This memo records a search for the strain along [0001] under uniaxial stress at which GaIn5N6 (P3m1) reaches a volume per atom of 15.346 Å³, give or take 0.007 Å³. All runs use PBE in VASP. Only the following settings can be run: -1, -0.5, 0, +0.5 and +1 %.

The first run, at -1 %, gives 15.309 Å³.

It is known that stretching a crystal usually gives it more volume. The value I have is too low, so I stepped to 0 % on the appropriate side and obtained 15.382 Å³.

The straight line through the last two results meets the target at about -0.49 %. At -0.5 %, the closest setting, the result is 15.345 Å³.

That is within tolerance, so I stopped there.